At what biaxial strain in the (001) plane does the strain normal to the plane of Pt2Si (I4/mmm) reach -5.86 %, within 0.50 %? We answer this with calculations using PET-OMat-S in UPET 0.3.1. Only the following settings are available for runs: -3, -1.5, +1.5 and +3 %.

A first calculation at -1.5 % yields 1.81 %. Because a crystal that is stretched in a plane usually gets thinner across it, a result that is too high points toward +1.5 %. Running at +1.5 %, we obtain -2.95 %. The linear estimate from the last two runs is about +3.3 %. The nearest setting we can use is +3 %, and it yields -5.64 %. Since this is within the tolerance, the search is finished after three runs.